Runs with LDA in GPAW were carried out on BN (P6_3/mmc) to find the strain along [1-100] under uniaxial stress that gives a volume per atom of 8.59 Å³, within 0.01 Å³. Only the settings -3, -2, -1 and 0 % are available for the runs.

A first run was made at 0 %, giving 8.66 Å³. With the value so far being too high, the search is moved towards -2 %, because stretching a crystal usually gives it more volume. This run gives 8.52 Å³.

A linear estimate from the last two runs places the target near -1.0 %. The closest available setting is -1 %, where 8.59 Å³ was obtained. A value of 8.59 Å³, obtained at -1 %, meets the target of 8.59 Å³, so no further runs were needed after three runs.

For reference, the runs are tabulated below in the sequence in which they were performed.

```
strain (%)  volume per atom (Å³)
0                           8.66
-2                          8.52
-1                          8.59
```